Search for the biaxial strain in the (0001) plane that brings the in-plane stress of Cu5Au3Sb8 (P-3m1) to −1.7 GPa, within 0.2 GPa, using MACE-MPA-0 calculations in MACE. Only -2, -1, +1 and +2 % can be run, and nothing else is available.

The first calculation, at −1 %, comes out at −1.1 GPa. As the value is too high and more stretching needs more tensile stress, the search moves to −2 %. This gives −2.1 GPa. Result: no setting found. −2 % and −1 % bracket the target of −1.7 GPa but both miss it by more than the tolerance, and no setting lies between them. Best is −2 % (−2.1 GPa). Linear estimate for the target: about −1.6 %.